**Adjusting the thickness of a film with (001) faces to give BeO (P4_2/mnm) a chosen band gap**

For BeO (P4_2/mnm), the task is to find the thickness of a film with (001) faces at which the band gap comes to 5.45 eV, give or take 0.02 eV. The runs were done with PBEsol in VASP 6.6.1. One thing to be aware of is that the setting cannot be varied freely. Runs are possible at 4, 6.7, 9.4 and 12.1 Å and at no other values.

Starting at 12.1 Å, the value is 5.50 eV. Starting at an extreme setting has a useful consequence here: the value was too high, so every remaining candidate lies on the same side. The next run used 6.7 Å and returned 5.28 eV. The target lies between the results at 6.7 Å and 12.1 Å, so the next run is at 9.4 Å, between the two. It gives 5.44 eV. That is close enough to 5.45 eV, so no further runs were needed.